## Matching a desired formation energy within crystals that contain gallium

Using UPET 0.3.1 at the PET-OMAD-S level, we calculate the formation energy of 14 crystals that contain gallium one at a time until a value of -0.188 eV/atom, within 0.020 eV/atom, is found.

The mean nearest-neighbour distance of each candidate, known from earlier calculations, is listed below.

\begin{tabular}{lrr}
\hline
candidate & structure & mean nearest-neighbour distance (Å) \\
\hline
Sc3Ga2N5 & C2/m & 2.15 \\
GaAs & NiAs type & 2.67 \\
Ga5In2Sb5As2 & Cm & 2.58 \\
Ga2CuAgSe4 & P1 & 2.39 \\
YGa3 & Cu3Au type & 2.98 \\
AlGa2InSbAs3 & Cm & 2.49 \\
Al2GaAsN2 & I-4m2 & 2.03 \\
Al4Ga4SbAs7 & Pm & 2.46 \\
GaInSbAs & Pmm2 & 2.58 \\
Ga2SbAs & P3m1 & 2.51 \\
AlGaAsP & Pm & 2.38 \\
Al2GaInSbAs3 & Cm & 2.50 \\
Al3Ga2BAs6 & P3m1 & 2.36 \\
AlGa3InSb5 & R3m & 2.67 \\
\hline
\end{tabular}

Previous results for crystals that contain gallium reveal a positive correlation: those with a larger mean nearest-neighbour distance mostly exhibit a higher formation energy. This informs the order of evaluation.

The initial calculation, for Al2GaInSbAs3, returns a formation energy of -0.260 eV/atom. As this falls short of the target, a crystal with a larger mean nearest-neighbour distance is chosen next: Ga5In2Sb5As2, with 2.58 Å, which gives -0.130 eV/atom. Joining the two most recent results with a straight line indicates a mean nearest-neighbour distance of roughly 2.54 Å. Ga2SbAs, at 2.51 Å, is the closest remaining choice and returns -0.186 eV/atom. This crystal thus satisfies the target, and the search ends after three runs in total.